We search 9 crystals that contain silicon for a minimum direct gap of 0.9 eV, allowing a deviation of 0.1 eV. The calculations, one candidate at a time, use RPBE in GPAW. The crystal structures used here had been relaxed beforehand with LDA. Below you find the mean atomic mass of each candidate, taken as known before the search starts.

| candidate | mean atomic mass (u) |
|---|---|
| SnSiO4 (P-6m2) | 35.13 |
| SnSiO4 (C2) | 35.13 |
| Si2CO6 (C2) | 18.24 |
| YNbSiGeO8 (I-4m2) | 34.21 |
| Si2GeO6 (C2) | 24.98 |
| SiGeO4 (P-6m2) | 27.45 |
| SiC (R-3m) | 20.05 |
| Si2N2O (Cmc2_1) | 20.04 |
| Si11Sn (R3) | 35.64 |

We can guide the search with a trend seen in earlier results for crystals that contain silicon: where the mean atomic mass is higher, the minimum direct gap is mostly smaller. Our first choice is YNbSiGeO8. Its minimum direct gap is 3.3 eV. The result lies above the target. Following the rule of thumb, we pick a crystal whose mean atomic mass is higher, namely Si11Sn (35.64 u), and obtain 0.9 eV. That makes this crystal the one sought, and no further candidates need to be checked.